Which of 12 films that contain oxygen has an electron affinity of 2.894 eV, within 0.080 eV? We calculate the electron affinity one candidate at a time with PBEsol+D3 in SIESTA. We take the structures from an earlier relaxation with PBE. For each candidate, we already know the band gap from previous calculations. The table collects these values.

| candidate | crystal structure | film | band gap (eV) |
|---|---|---|---|
| InCuO2(11-20) | P6_3/mmc | 6.7 Å | 0.3 |
| Mg2ZnCdO4(11-20) | P3m1 | 8.4 Å | 1.5 |
| LaAlO3(100) | I4/mcm | 8.1 Å | 3.7 |
| GeSnO4(001) | I4_1/a | 5.5 Å | 1.2 |
| Al2O3(100) | C2/m | 11.6 Å | 4.1 |
| ZnCdO2(11-20) | R3m | 5.1 Å | 1.2 |
| AlGaO3(11-20) | R3c | 4.9 Å | 1.9 |
| ZnO(10-10) | wurtzite | 8.5 Å | 1.2 |
| Mg2SnO4(100) | Pbam | 5.2 Å | 2.1 |
| MgZnO2(11-20) | P3m1 | 8.2 Å | 2.1 |
| Cd2SiO4(010) | Pbam | 4.9 Å | 0.4 |
| Zn3CdO4(11-20) | P3m1 | 6.7 Å | 1.2 |

Earlier results for films that contain oxygen suggest a rule of thumb. If the band gap is larger, the electron affinity is mostly smaller, and this steers the search.

1. For AlGaO3(11-20), the first candidate, we get 4.926 eV.
2. We need a lower result, so we take Al2O3(100), with a larger band gap of 4.1 eV. The calculation gives 2.923 eV.

That hits the target: Al2O3(100) gives 2.923 eV, and the search ends after two runs.